# Which of the crystals with the zinc-blende structure has the desired density?

We search among 11 crystals with the zinc-blende structure for one whose density equals 5.0 g/cm³ to within 0.1 g/cm³. Each candidate is calculated in turn, using PBE+U in VASP. Each candidate's mean atomic mass, known beforehand, appears in the table that follows.

```
candidate  mean atomic mass (u)
CuI                        95.2
ZnTe                       96.5
ZnSe                       72.2
CuCl                       49.5
ZnS                        48.7
CuBr                       71.7
CdS                        72.2
CdSe                       95.7
HgSe                      139.8
PbSe                      143.1
MgSe                       51.6
```

Since earlier results for crystals with the zinc-blende structure show that a higher mean atomic mass mostly goes with a higher density, the mean atomic mass of each candidate serves as a guide in choosing which one to try.

Taking CuCl first, we obtain 4.0 g/cm³. Since the value lies below the target, we turn to a crystal with a higher mean atomic mass, namely ZnSe with 72.2 u, and obtain 5.2 g/cm³. A straight line through the last two results puts the target at a mean atomic mass of about 68.4 u. Of the candidates left, CuBr comes nearest, at 71.7 u, and it gives 5.0 g/cm³. This is within the tolerance around the target of 5.0 g/cm³, so the crystal sought has been found.